A screen of molybdenum-doped crystals by maximum gap near the Fermi level

Which of 13 molybdenum-doped crystals had a maximum gap near the Fermi level of 1.0 eV, within 0.1 eV? The maximum gap near the Fermi level was calculated for one candidate at a time with r2SCAN in the unnamed plane-wave code. Previous calculations supplied the starting point, namely the distance to the site's neighbours of each candidate, listed here.

| candidate | crystal structure | defect | mean distance to neighbours (Å) |
|---|---|---|---|
| ZnTe | zinc blende | Mo-doped, cell of 32 atoms | 2.649 |
| ZnSnP2 | I-42d | Mo-doped, cell of 40 atoms | 2.376 |
| TaNb2N3 | Cm | Mo-doped, cell of 36 atoms | 2.223 |
| Si2N2O | Cmc2_1 | Mo-doped, cell of 60 atoms | 1.940 |
| CdSiP2 | I-42d | Mo-doped, cell of 40 atoms | 2.365 |
| ZnS | zinc blende | Mo-doped, cell of 32 atoms | 2.350 |
| Ba4Ta2O9 | P6_3/m | Mo-doped, cell of 30 atoms | 1.866 |
| Ta3VO10 | Amm2 | Mo-doped, cell of 42 atoms | 1.867 |
| BaTiO3 | Amm2 | Mo-doped, cell of 40 atoms | 2.030 |
| MgTaNbO6 | P-42_1m | Mo-doped, cell of 36 atoms | 1.976 |
| HfO2 | P2_1/c | Mo-doped, cell of 24 atoms | 2.112 |
| Na3VO4 | I-42m | Mo-doped, cell of 32 atoms | 1.828 |
| Si | Cmcm | Mo-doped, cell of 36 atoms | 2.450 |

The choice of candidates drew on a pattern seen earlier in molybdenum-doped crystals: where the distance to the site's neighbours was larger, the maximum gap near the Fermi level was mostly smaller. The search began with Mo-doped ZnS, which gave 2.0 eV. With the result too high, the next pick was Mo-doped ZnTe, whose distance to the site's neighbours was larger at 2.649 Å. It gave 1.0 eV. That was close enough to 1.0 eV, so this crystal was the one the search had been looking for. It took two runs.